Which of 13 crystals that contain hafnium has a bulk modulus of 95 GPa, within 6 GPa? The bulk modulus is calculated for one candidate at a time with PET-MAD-S 1.6 in UPET. The table lists the formation energy of each candidate as obtained in earlier calculations.

| candidate | structure | formation energy (eV/atom) |
|---|---|---|
| Hf3Ge3N8 | R3 | -0.8411 |
| Hf3Mo3C2N4 | P3m1 | -0.7744 |
| Hf3Mo3CN5 | P2/m | -1.0014 |
| YHf2 | R-3m | 0.1144 |
| HfTiC2 | P4/mmm | -1.0393 |
| HfVRe | Imma | -0.4128 |
| Zr2HfCN2 | Immm | -1.7287 |
| HfIrSi2 | Pmn2_1 | -0.6862 |
| Hf3TaWC5 | Imm2 | -0.8129 |
| Zr2HfN3 | C2/m | -1.9641 |
| Hf3Ti2N5 | C2/m | -1.9392 |
| Hf4AlGa | P4/mcc | -0.3939 |
| HfSi3Ge2C2 | Cmm2 | 0.1391 |

For crystals that contain hafnium, earlier results indicate that the bulk modulus mostly falls as the formation energy rises: a higher formation energy usually means a lower bulk modulus. This informs the selection.

1. The first calculation, of YHf2, yields 61 GPa.
2. Since the value is too low, Hf4AlGa follows, with its lower formation energy of -0.3939 eV/atom. The result is 94 GPa.

The search ends here, as this crystal fulfils the requirement.